Target: a minimum direct gap of 3.910 eV, within 0.100 eV. Candidates: 16 crystals that contain bismuth. Method: GLLB-SC in GPAW 26.7.0, one candidate per run. All geometries had been optimized with PBE before this work.

The known mean atomic masses of the candidates are as follows.

```
candidate,mean atomic mass (u)
Au2BiAsO8 (C2),67.15
Ca2Mg4Bi3Sb (Cm),92.61
Ga2InBiO6 (R3),55.92
AgBiO2 (P6_3/mmc),87.21
BaMg2Bi2 (P-3m1),120.78
CaBi2O4 (spinel),74.58
Ag6BiSbSe6 (R3),103.70
CaBi2O4 (Cmcm),74.58
BiVO4 (I4_1/amd),53.99
CaBi2O4 (Imma),74.58
Li2NbBiO6 (R-3),41.18
BiSbS3 (Cc),85.38
KBiS2 (R-3m),78.05
Bi4PClO4 (C2/m),96.63
KBiO2 (R-3m),70.02
BiSbO4 (Cmmm),65.79
```

Among crystals that contain bismuth, those with a higher mean atomic mass mostly have a smaller minimum direct gap, according to earlier results. The search uses this trend. We start with CaBi2O4 (Cmcm). It gives 2.807 eV. Since the value is too low, we try BiVO4. Its mean atomic mass of 53.99 u is lower. The result is 3.884 eV. This crystal matches the target of 3.910 eV. No further candidates are needed.